At which biaxial strain in the (100) plane does HfTi3O8 (Cmmm) have a density of 5.85 g/cm³? We accept a deviation of 0.03 g/cm³. The calculations use r2SCAN in VASP. You can run the calculation at -3, -1.5, 0, +1.5 and +3 %, but at no other setting.

At 0 %, the first run gives 5.70 g/cm³. The value so far is too low. Since stretching a crystal usually lowers its density, we move to -3 %. It gives 5.98 g/cm³.

A straight line through the last two runs reaches the target at about -1.6 %. The nearest available setting is -1.5 %. It gives 5.84 g/cm³. We are close enough to 5.85 g/cm³ now, so we stop. In total we made three runs.